Which of 13 crystals that contain aluminium reaches an effective electron mass of 0.125 mₑ? A deviation of up to 0.010 mₑ is accepted. The candidates are calculated one after the other, using GLLB-SC in GPAW 26.7.0. The geometries come from a prior relaxation with PBEsol. Earlier calculations give the band gap for every candidate. The table lists them.

| candidate | structure | band gap (eV) |
|---|---|---|
| Al2GaAsP2 | P3m1 | 2.42 |
| Al2GaSb3 | P3m1 | 0.99 |
| Al3GaP4 | P-43m | 2.77 |
| Al2InAs3 | Imm2 | 2.10 |
| Al2GaN3 | I-4m2 | 5.09 |
| Al3BN4 | C2/m | 4.65 |
| NaAlTe2 | I4/mcm | 2.66 |
| ZrZnAl2N4 | Pm | 4.14 |
| Al2O3 | P3_121 | 7.18 |
| Al4GaInAs6 | P3m1 | 1.32 |
| RbAlO2 | Fd-3m | 7.22 |
| MgAl2O4 | spinel | 8.94 |
| Al3GaSb4 | P-43m | 0.89 |

Earlier results for crystals that contain aluminium show a trend. Those with a larger band gap mostly have a larger effective electron mass. This guides the choice of candidates.

Run 1: NaAlTe2. Result: 0.315 mₑ. Too high. The next pick is Al3GaSb4, whose band gap is smaller, at 0.89 eV. It gives 0.123 mₑ. This crystal matches the target of 0.125 mₑ. The search is complete after two runs.